Which of 13 crystals that contain strontium has a band gap of 2.30 eV, within 0.10 eV? To find out, the band gap is calculated with r2SCAN in the unnamed code, one candidate at a time. Earlier calculations give the formation energy of each candidate, as listed below.

| candidate | structure | formation energy (eV/atom) |
|---|---|---|
| Ba2SrZr2SnO9 | Cmmm | -3.220 |
| Sr3Si2Sb4 | C2/c | -0.754 |
| BaSr2V3O9 | P-3m1 | -2.992 |
| SrNi2O3 | Cmmm | -1.643 |
| SrCaTi2O6 | P4/mmm | -3.420 |
| Sr2TiRuO6 | Fm-3m | -2.770 |
| SrSnSe3 | P6_3mc | -0.961 |
| SrZnO2 | Cmcm | -2.319 |
| Sr2InPd2 | C2/c | -0.716 |
| Sr2RuSnO6 | I4/m | -2.222 |
| SrCaZrTiO6 | P-42c | -3.475 |
| SrPt2 | cubic Laves | -0.951 |
| Sr2CaTi3O9 | P4/mmm | -3.433 |

A pattern from earlier results for crystals that contain strontium helps here: those whose formation energy is higher mostly have a band gap that is smaller.

Calculated first, BaSr2V3O9 yields a band gap of 0.00 eV. Since the result is too low, the search turns to SrCaZrTiO6, whose formation energy is lower at -3.475 eV/atom. Its result is 3.19 eV. A linear estimate from the last two results points to a formation energy near -3.340 eV/atom. The closest remaining candidate is SrCaTi2O6, with -3.420 eV/atom, and its result is 2.29 eV. That matches the target of 2.30 eV within the tolerance, so the search ends with this crystal.